The question was which pressure brings the minimum optical phonon frequency of TiTaCuRu (F-43m) to 119 cm⁻¹, give or take 1 cm⁻¹. I answered it with PBE runs in VASP 6.6.1. Keep in mind that the settings are limited to 0, 2, 4 and 6 GPa.

First I tried 6 GPa. The result was 130 cm⁻¹. The first run used a setting at one end of the range, and its value was too high. So only settings on one side are left. Next I tried 2 GPa. It gives 123 cm⁻¹. From the last two runs, a linear estimate gives roughly -0.3 GPa. So I ran 0 GPa, the nearest setting. That gave 119 cm⁻¹. This lies within the tolerance of the target. The search took three runs.

The table below lists every run in order.

```
pressure (GPa)  min. optical phonon at Γ (cm⁻¹)
6                                           130
2                                           123
0                                           119
```